Out of 14 crystals that contain selenium, one is sought whose minimum direct gap equals 0.61 eV within 0.07 eV. The minimum direct gap is computed candidate by candidate with PBE in SIESTA 5.4.2. Before these calculations, all structures had been relaxed with PBEsol. The mean atomic mass of each candidate needs no new calculation. It is given in the table below.

<table>
<tr><th>candidate</th><th>structure</th><th>mean atomic mass (u)</th></tr>
<tr><td>HfSe2</td><td>P2_1/c</td><td>112.14</td></tr>
<tr><td>Pb5TeSe2S2</td><td>I4mm</td><td>138.57</td></tr>
<tr><td>KLiNb2Se4</td><td>P-3m1</td><td>68.47</td></tr>
<tr><td>LiLu4AlSe8</td><td>F-43m</td><td>97.54</td></tr>
<tr><td>MgSc4CdSe8</td><td>F-43m</td><td>67.74</td></tr>
<tr><td>LiLaW2Se8</td><td>I-4</td><td>95.44</td></tr>
<tr><td>Sn2SeS3</td><td>Imm2</td><td>68.76</td></tr>
<tr><td>Li3AuSe2</td><td>Cmme</td><td>62.62</td></tr>
<tr><td>Cd4TeSeS2</td><td>Cm</td><td>90.04</td></tr>
<tr><td>ZrCu2PbSe4</td><td>Pm</td><td>92.67</td></tr>
<tr><td>LiGaSeS</td><td>Pmn2_1</td><td>46.92</td></tr>
<tr><td>Pb5Se2S3</td><td>R-3m</td><td>129.01</td></tr>
<tr><td>RbK3Na4Se4</td><td>P-43m</td><td>50.88</td></tr>
<tr><td>NaLiGa2Se4</td><td>C222_1</td><td>60.66</td></tr>
</table>

In crystals that contain selenium, the minimum direct gap and the mean atomic mass have mostly varied in opposite directions in earlier results. The search relies on this tendency when choosing candidates.

Sn2SeS3 is calculated first. The result is 0.72 eV.

The result is above the target. Moving to a higher mean atomic mass leads to Cd4TeSeS2, whose mean atomic mass is 90.04 u. The calculation gives 0.64 eV.

This is the crystal that was looked for. No further candidate needs to be examined.